**A target defect formation energy among point defects in crystals that contain nitrogen**

The question here is which of 12 point defects in crystals that contain nitrogen has a defect formation energy of −1.696 eV, within 0.200 eV. The defect formation energy is calculated with PBEsol in VASP, one candidate at a time. The table below lists the outward shift of the neighbours of each candidate, taken from earlier calculations.

```
candidate   crystal structure                                              defect  mean outward shift of neighbours (Å)
Mg4Si3SnN8                P-4          N vacancy (next to 1 Si), cell of 31 atoms                                 0.089
Ti3CN2                 I4/mmm                         C vacancy, cell of 29 atoms                                 0.095
GaBN2                    P3m1                  B-on-Ga antisite, cell of 36 atoms                                −0.221
TaW2CN2                  P3m1  N vacancy (next to 3 Ta and 3 W), cell of 23 atoms                                −0.008
GaInAsN                  P3m1                        As vacancy, cell of 35 atoms                                −0.151
Hf3C2N                 I4/mmm                         C vacancy, cell of 29 atoms                                 0.078
HfTi2CN2                 Imm2                        Hf vacancy, cell of 29 atoms                                 0.051
AlGa5N6                    Cm          Ga vacancy (site 4 of 5), cell of 35 atoms                                 0.187
YScInN3                  P3m1                  Sc-on-Y antisite, cell of 24 atoms                                −0.063
YSc3InN5                  R3m    Y-on-Sc antisite (site 2 of 3), cell of 30 atoms                                 0.071
Hf4Nb2C3N3                 Pm           N vacancy (site 1 of 3), cell of 23 atoms                                 0.040
TaNbVN3                  P3m1                         V vacancy, cell of 23 atoms                                 0.109
```

Among point defects in crystals that contain nitrogen, a larger outward shift of the neighbours has mostly gone with a higher defect formation energy in earlier results. We use this to pick the next candidate. Starting with the Sc-on-Y antisite in YScInN3, we obtain −0.241 eV. The result lies above the target, so the search moves to a smaller outward shift of the neighbours. The As vacancy in GaInAsN, at −0.151 Å, gives 1.791 eV. With the As vacancy in GaInAsN the value moved the wrong way, despite its outward shift of the neighbours. Other factors matter too, and the search goes on. Since the result exceeds the target, the next choice is the B-on-Ga antisite in GaBN2, whose outward shift of the neighbours of −0.221 Å is smaller. It yields −1.818 eV. The search therefore ends with this crystal.